Question for this entry: at which pressure does the mean nearest-neighbour distance of LaP (rock salt) come to 2.9460 Å (within 0.0040 Å)? I answer it with r2SCAN runs in the unnamed code. The settings open to me are 0, 2, 4 and 8 GPa, and nothing else.

Starting at 2 GPa, I get 3.0108 Å. So far the result is too high. I know that pressure usually brings the atoms closer together, so the next setting to try was 8 GPa. It gave 2.9474 Å. Close enough to 2.9460 Å. Search done.